# Which strain along [100] under uniaxial stress brings the density of GaIn2Sb2As (Pmn2_1) to a set value?

The task is to find the strain along [100] under uniaxial stress at which GaIn2Sb2As (Pmn2_1) has a density of 5.330 g/cm³, within 0.004 g/cm³. Calculations with PET-OMat-S in UPET 0.3.1 provide the answer. For this task, you pick your runs from -1.2, 0, +1.2 and +2.4 % and from nothing else.

Run one uses +2.4 % and returns 5.303 g/cm³.

So far the result is too low. We know that stretching a crystal usually lowers its density. This tells us which side to search, and the next run uses 0 %, which gives 5.361 g/cm³.

A straight line through the two latest points meets the target at roughly +1.3 %. At +1.2 %, the nearest setting, the result is 5.331 g/cm³.

The value is within the tolerance, and the search ends after three runs.

All runs from the steps above appear in the next table, in the order in which they were made.

\begin{tabular}{lr}
\hline
strain (\%) & density (g/cm³) \\
\hline
2.4 & 5.303 \\
0 & 5.361 \\
1.2 & 5.331 \\
\hline
\end{tabular}